Finding the biaxial strain in the (100) plane that gives PtW (Pmma) the wanted density

I ran PBE in CP2K to find the biaxial strain in the (100) plane at which PtW (Pmma) reaches a density of 20.937 g/cm³. The tolerance was 0.050 g/cm³. I can only run it at -3, -2, -1 and 0 %.

I started at 0 %. That gives 20.350 g/cm³.

The current value is too low. The relevant fact here is that stretching a crystal usually lowers its density. Following it, the next setting is -1 %. That run gives 20.646 g/cm³.

The linear estimate from the last two runs is about -2.0 %. I used -2 %, the closest setting, and got 20.950 g/cm³.

That is close enough to the target of 20.937 g/cm³, and I stopped there.